The task is to find the biaxial strain in the (0001) plane at which LiNiO2 (R-3m) has a volume per atom of 8.90 Å³, to within 0.02 Å³. The answer is sought through PBE calculations in CP2K. The available runs are limited to the settings 0, +1.2, +2.4 and +3.6 %.

Starting at +1.2 %, one obtains 8.76 Å³.

The last value was too low, and stretching a crystal usually gives it more volume. Accordingly, +2.4 % is tried next and yields 8.91 Å³.

The result meets the target within the tolerance, and the search stops here, after two runs.

An interpolation between the runs places the exact value of 8.90 Å³ at about +2.32 %.